## A search among sheets that contain tellurium for a wanted value of interlayer binding energy

The aim was to find, among 11 sheets that contain tellurium, a crystal whose interlayer binding energy is 0.293 J/m² to within 0.010 J/m². Each candidate was calculated separately using PET-OMat-S+D3(BJ) in UPET. For each candidate, the layer spacing from earlier calculations is as follows.

| candidate | form | layer spacing (Å) |
|---|---|---|
| BiSbTeSe2 | turned 180°, Se over Sb | 9.84 |
| BiAsTeSe2 | turned 180°, Te over Se | 10.50 |
| InSbTeSe2 | turned 180°, Te over Se | 10.36 |
| WTeS | parallel, S over Te | 7.04 |
| WTeSe | turned 180°, Te over W | 6.66 |
| MoTeS | parallel, Te over Mo | 6.41 |
| Bi2TeSe2 | parallel, Se over Te | 9.79 |
| Al2TeSe | turned 180°, Se over a hollow | 8.24 |
| GaInTeS | turned 180°, S over Ga | 8.16 |
| GaTe | turned 180°, Te over Ga | 8.24 |
| InTe | turned 180°, Te over Te | 9.54 |

Earlier results for sheets that contain tellurium show that those with a larger layer spacing mostly have a lower interlayer binding energy, and this is used to guide the choice of candidates.

The first candidate is WTeS, with a calculated interlayer binding energy of 0.408 J/m². Since the result is above the target, I chose a crystal with a larger layer spacing, namely Al2TeSe (8.24 Å), which gave 0.275 J/m². A linear estimate from the last two results points to a layer spacing near 8.08 Å. The closest remaining candidate is GaInTeS, at 8.16 Å, which gives 0.301 J/m². This crystal is therefore the one that was sought.